## A crystal with the target transverse speed of sound among crystals of space group C2/m that contain nitrogen

I looked for a crystal among 10 crystals of space group C2/m that contain nitrogen with a transverse speed of sound of 3.979 km/s, within 0.100 km/s, calculating the transverse speed of sound for one candidate at a time with PET-OMat-S in UPET. I used the already known mean atomic masses of the candidates, collected in the following table.

\begin{tabular}{lr}
\hline
candidate & mean atomic mass (u) \\
\hline
Y6ScInN8 & 50 \\
Y6ScGaN8 & 48 \\
YSc5N6 & 33 \\
Ta4WMo3N8 & 82 \\
Mg2CdC3N6 & 23 \\
TiW5N6 & 88 \\
Y2Sc3InN6 & 43 \\
Ti2AlN3 & 27 \\
Y6ScAlN8 & 45 \\
Ta3NbN4 & 86 \\
\hline
\end{tabular}

For crystals of space group C2/m that contain nitrogen, earlier calculations show that the transverse speed of sound mostly falls as the mean atomic mass rises: a higher mean atomic mass usually comes with a lower transverse speed of sound. This guided my choice.

1. For the first candidate, Ta3NbN4, the calculation gives 3.660 km/s.
2. Since the result falls short of the target, the next candidate has a lower mean atomic mass. I took Y6ScInN8 (50 u) and obtained 4.229 km/s.
3. To bring the result down, I turned to Ta4WMo3N8, which has a higher mean atomic mass of 82 u. Its result is 4.008 km/s.

The calculation for Ta4WMo3N8 gives 4.008 km/s, which meets the target of 3.979 km/s.